The aim here is to find the pressure at which ZrO2 (fluorite) has a lattice parameter a of 5.0593 Å, give or take 0.0030 Å. Each run uses PBE in VASP. For this, the options are 0, 3, 6 and 9 GPa, with nothing outside that list.

The first run, at 0 GPa, gives 5.1182 Å. 6 GPa comes next, because the value is too high and pressure usually shortens the lattice parameters. This run gives 5.0772 Å. By a linear estimate from the last two points, the target sits at about 8.6 GPa. The run at 9 GPa, the closest available, gives 5.0582 Å. This is close enough to 5.0593 Å, and the search ends.

The table below lists every run described above, in the order in which it was made.

| pressure (GPa) | a (Å) |
|---|---|
| 0 | 5.1182 |
| 6 | 5.0772 |
| 9 | 5.0582 |